# The lattice parameter c of HgS (P3_121) as a function of pressure

At which pressure does the lattice parameter c of HgS (P3_121) come to 9.361 Å, within 0.008 Å? I answered this with LDA calculations in CP2K. The settings are limited to 0, 1, 2 and 4 GPa, so any run has to use one of them.

The search began at 0 GPa, with a result of 9.400 Å. The current value is too high. Pressure usually shortens the lattice parameters, so I chose 2 GPa as the next setting. It gave 9.320 Å. Following a straight line through the last two runs leads to about 1.0 GPa. The nearest available setting, 1 GPa, gave 9.358 Å. Since this lies within the tolerance, no further runs were needed. The search took three runs in total.